Which of 13 crystals of three elements has a net spin moment per atom of 1.77 μB, within 0.05 μB? We calculate the net spin moment per atom for one candidate at a time, using HSE06 in the unnamed plane-wave code.

The following table gives the density of states near the Fermi level of every candidate, taken from earlier calculations.

| candidate | structure | DOS within 0.2 eV of the Fermi level (states/eV per atom) |
|---|---|---|
| AlFeCo2 | Heusler | 0.393 |
| Mn2SiGe | P2_1 | 0.414 |
| Fe2PtSn | F-43m | 0.329 |
| FeCo2Pb | Heusler | 0.370 |
| CoPtH6 | R-3 | 0.061 |
| MnAlNi2 | Heusler | 0.190 |
| NiAgO2 | R-3m | 0.276 |
| Al2Ni5Pd | I4/mmm | 0.216 |
| Al2Ni5Pt | I4/mmm | 0.176 |
| NiAuO2 | R-3m | 0.359 |
| MnNi4Ge3 | Im-3m | 0.243 |
| Fe2RuSn | F-43m | 0.548 |
| NiCuO2 | R-3m | 0.305 |

Among crystals of three elements, a higher density of states near the Fermi level mostly goes with a larger net spin moment per atom. This is known from earlier results. It guided my choice. Our first candidate is MnNi4Ge3, with a calculated net spin moment per atom of 0.58 μB. Since the result is too low, we look for a higher density of states near the Fermi level. Mn2SiGe has 0.414 states/eV per atom. Its result is 1.76 μB. This result is within the tolerance, so the search is over. This is the crystal we wanted.